For GaN (wurtzite), the aim is a density of 5.687 g/cm³ within 0.020 g/cm³. The biaxial strain in the (11-20) plane is varied, and each setting is calculated with PBE+D3 in SIESTA. Only the settings -1.5, 0, +1.5 and +3 % were available for the runs.

We begin at 0 %, which yields 5.944 g/cm³. Because stretching a crystal usually lowers its density, a result that is too high tells us which side of the range to try next. We therefore choose +3 % and obtain 5.693 g/cm³. This lies within the tolerance, which completes the search.